A target mean nearest-neighbour distance among crystals with the antifluorite structure

The question is which of 10 crystals with the antifluorite structure reaches a mean nearest-neighbour distance of 3.43 Å, to within 0.04 Å. Each candidate is calculated in turn using PET-OMat-S+D3(BJ) in UPET.

The following table gives the known mean atomic mass of each candidate.

| candidate | mean atomic mass (u) |
|---|---|
| Na2S | 26.0 |
| Cu2S | 53.1 |
| Li2O | 10.0 |
| K2S | 36.8 |
| K2Te | 68.6 |
| K2Se | 52.4 |
| Li2S | 15.3 |
| Ag2S | 82.6 |
| Rb2Se | 83.3 |
| Na2O | 20.7 |

The next candidate was chosen using a trend from earlier results for crystals with the antifluorite structure: a higher mean atomic mass mostly goes with a larger mean nearest-neighbour distance. The first calculation, for Na2S, gives 2.79 Å. The result is below the target, so we choose a crystal with a higher mean atomic mass, namely Cu2S (53.1 u). It gives 2.37 Å. Against the rule of thumb, Cu2S gives a result further from the target. The mean atomic mass alone therefore does not decide the outcome, and the search goes on. Since the value is too low, the next candidate is Rb2Se, with a higher mean atomic mass of 83.3 u. Its result is 3.46 Å. This is within the tolerance, and the search ended after three runs with this crystal.